The thickness of a film with (110) faces is varied until the band gap of CdO (zinc blende) equals 1.018 eV to within 0.030 eV. Each run is a calculation with PBEsol in VASP. The set of admissible settings is restricted to 3.6, 5.4, 7.2 and 9 Å.

A first calculation is carried out at 5.4 Å. It gives 0.783 eV. The result lies below the target. To establish which way the value moves, a further run is made at 7.2 Å. It yields 0.626 eV. The last step went in the wrong direction, so the next run is made on the other side, at 3.6 Å. It gives 1.029 eV. The result matches the target within the tolerance, and the workflow stops after three runs.